Calculations with PBE in VASP were run on one candidate at a time to find which of 15 crystals that contain strontium had a volume per atom of 13.39 Å³, within 2.00 Å³. The table below gives the known mean atomic mass of each candidate.

| candidate | structure | mean atomic mass (u) |
|---|---|---|
| SrC4 | Pmmm | 27.13 |
| Sr3Al2O | P-6m2 | 55.47 |
| NaSr2Sn3 | P6/mmm | 92.39 |
| Sr5P2 | I4/mmm | 71.44 |
| Sr3Al2O | P-3m1 | 55.47 |
| Sr2Al2O | P-1 | 49.04 |
| Sr3Nb | I4/mmm | 88.94 |
| Sr2Li | Cmcm | 60.73 |
| SrSi4 | Cmmm | 39.99 |
| SrMg3O4 | I4/mmm | 28.07 |
| SrAl4Bi2 | I4/mmm | 87.64 |
| SrO | Cmcm | 51.81 |
| BaSr2S3 | P6/mmm | 68.12 |
| Sr2Ca | P4/mmm | 71.77 |
| Sr3SnO | Pm-3m | 79.51 |

The choice was guided by earlier results for crystals that contain strontium: in most of them, a higher mean atomic mass came with a larger volume per atom. For the first candidate, BaSr2S3, the calculated volume per atom was 52.83 Å³. To bring the value down toward the target, SrMg3O4 was taken next for its lower mean atomic mass of 28.07 u. The result was 12.05 Å³. The tolerance was met with this crystal, and the search ended.